# Finding a crystal with a required mean nearest-neighbour distance among crystals that contain carbon

This section shows how to search a set of 12 crystals that contain carbon for a mean nearest-neighbour distance of 2.0874 Å, within 0.0300 Å. The mean nearest-neighbour distance of each candidate is calculated in turn with rSCAN in VASP 6.6.1. The following table lists the known mean atomic mass of each crystal.

| candidate | mean atomic mass (u) |
|---|---|
| WC (WC type) | 97.9 |
| NbRuCN (P3m1) | 55.0 |
| HfC (rock salt) | 95.3 |
| MgCO3 (R-3c) | 16.9 |
| Zr3C (R-3c) | 71.4 |
| VC (rock salt) | 31.5 |
| Ti3Si5C8 (P-4) | 23.8 |
| Na2MgC2O6 (R-3) | 17.3 |
| Mg2C3 (Pnnm) | 16.9 |
| Si2CO6 (C222) | 18.2 |
| SiC (zinc blende) | 20.0 |
| Ti3AlC (Pm-3m) | 36.5 |

For crystals that contain carbon, earlier results suggest a simple rule: where the mean atomic mass is higher, the mean nearest-neighbour distance is mostly larger as well. We let this rule guide the search.

Our starting candidate is Mg2C3, whose mean nearest-neighbour distance is found to be 1.6663 Å.

Since the value is too low, the next candidate should have a higher mean atomic mass. We take Zr3C (71.4 u) and find 2.3037 Å.

The last two results define a straight line, which reaches the target at a mean atomic mass of approximately 52.9 u. The remaining candidate nearest to this is NbRuCN, with 55.0 u, and it gives 2.0939 Å.

This crystal meets the target within the tolerance, which concludes the search.